Which thickness of a film with (111) faces brings the mean nearest-neighbour distance of Co (fcc) to 2.461 Å, give or take 0.003 Å? The calculations below, done with PET-OMat-S in UPET 0.3.1, settle it. As for the grid, it covers 4, 10, 16.1 and 22.1 Å and nothing in between, since no other settings could be run.

First try: 10 Å, which gives 2.451 Å. That is too low, and one run doesn't show which way to go, so the second run is at 22.1 Å. It gives 2.468 Å. At 16.1 Å, between 10 Å and 22.1 Å, where the target must lie, the result is 2.461 Å. Close enough: the result is within tolerance, and three runs were needed in total.